### Finding a suitable transverse speed of sound among crystals of two elements

This example searches 12 crystals of two elements for a transverse speed of sound of 3.1 km/s, within 0.1 km/s. Using Quantum ESPRESSO with PBE, we calculate the candidates one by one. We begin with what is already known. Earlier calculations provide the volume per atom for every candidate, and these values are collected here.

| candidate | structure | volume per atom (Å³) |
|---|---|---|
| NbMo | CsCl type | 16.793 |
| Al3Cu | Cmmm | 15.088 |
| Be5Au | F-43m | 9.491 |
| GaN | zinc blende | 11.793 |
| Li3N | P6/mmm | 11.060 |
| GaSb | zinc blende | 29.894 |
| NaPt2 | cubic Laves | 18.100 |
| FeMo | CsCl type | 13.635 |
| RuP2 | Pnnm | 14.698 |
| AlF3 | R-3c | 11.784 |
| AlN | wurtzite | 10.671 |
| InNi | CsCl type | 15.636 |

Earlier results for crystals of two elements show that those with a larger volume per atom mostly have a lower transverse speed of sound, and this guides the choice of candidates.

Our first choice is GaSb, and its transverse speed of sound turns out to be 2.3 km/s.

That is too low, so the next candidate should have a smaller volume per atom: NaPt2, at 18.100 Å³. It gives 2.3 km/s.

As the value falls short of the target, a crystal with a smaller volume per atom is chosen next. This is RuP2, at 14.698 Å³, and the result is 4.8 km/s.

A linear estimate from the two most recent results suggests a volume per atom of roughly 17.011 Å³. The closest candidate left is NbMo, at 16.793 Å³, which yields 2.9 km/s.

A straight line through the last two results puts the target at a volume per atom of about 16.572 Å³. Of the remaining candidates, InNi comes nearest, with 15.636 Å³, and gives 2.1 km/s.

Contrary to the rule of thumb, InNi takes us further from the target. This shows that the volume per atom is not the only thing that matters, and we go on. As the value falls short of the target, a crystal with a smaller volume per atom is chosen next. This is Al3Cu, at 15.088 Å³, and the result is 3.1 km/s.

Since the result lies within the tolerance of the target, this is the crystal we were searching for.